Finding a crystal of the required minimum direct gap among crystals that contain antimony

We are looking for a crystal with a minimum direct gap of 1.286 eV, give or take 0.060 eV, among 14 crystals that contain antimony. Each candidate is calculated in turn with r2SCAN+rVV10, using VASP 6.6.1. These runs used structures relaxed previously with PBEsol.

Below, for each candidate, is its mean atomic mass, which is known beforehand.

```
candidate           mean atomic mass (u)
Ga4Sb2AsP (Cm)                        79
WSb2O6 (Aea2)                         58
Al5SbAs2P2 (I-4m2)                    47
PbSbAsO6 (P-31c)                      56
AlGaIn2Sb4 (I-4)                     102
K3Sb (P6_3/mmc)                       60
Ta3SbO10 (P4mm)                       59
Al5BiSb4 (R3m)                        83
LiSbTe2 (P-3m1)                       96
Mg3Sb2 (P-3m1)                        63
Ga5Sb4As (Cm)                         91
Ca4SbPO (I4mm)                        47
Mg2SbBr (P-6m2)                       63
Al2Ga3Sb3As2 (Cm)                     78
```

Earlier results for crystals that contain antimony show that those with a higher mean atomic mass mostly have a smaller minimum direct gap, which guides the choice here.

The first candidate is Ta3SbO10, and its minimum direct gap comes out as 2.151 eV.

That is too high, so a crystal with a higher mean atomic mass is next: Al5BiSb4, whose mean atomic mass is 83 u. It gives 1.323 eV.

This is the crystal we were looking for, so the search stops here.